**Tuning the volume per atom of HgCdTe2 (P3m1) through the biaxial strain in the (0001) plane**

For HgCdTe2 (P3m1), the goal is a volume per atom of 32.92 Å³, with a tolerance of 0.08 Å³. The setting to vary is the biaxial strain in the (0001) plane, and each run is an LDA calculation in CP2K 2026.2. The available runs cover -2, -1, 0, +1 and +2 % and nothing in between.

A first run at 0 % returns 33.77 Å³. So far the result is too high, and stretching a crystal usually gives it more volume. That points the search toward −1 %, where the value becomes 33.37 Å³. A straight line through the last two runs reaches the target at about −2.1 %. The nearest available setting is −2 %, which gives 32.97 Å³. The run at −2 % gives 32.97 Å³, close enough to 32.92 Å³, and the search ends after three runs.